On the biaxial strain in the (0001) plane required for a chosen density in TiCo6Si3Ge3 (P3m1)

We determine the biaxial strain in the (0001) plane at which the density of TiCo6Si3Ge3 (P3m1) reaches 7.40 g/cm³ to within 0.01 g/cm³, using CHGNet 0.3.0 calculations in the chgnet package. The search is restricted to the discrete settings -3, -2, -1 and 0 %.

An initial run at 0 % yields 7.25 g/cm³. The result to date is too low. It is established that stretching a crystal usually lowers its density, so the search continues with -1 %, for which a value of 7.33 g/cm³ is obtained.

A straight line through the last two runs reaches the target at approximately -1.9 %. The nearest available setting, -2 %, gives 7.40 g/cm³. As this matches 7.40 g/cm³ within the tolerance, the procedure is complete after three runs.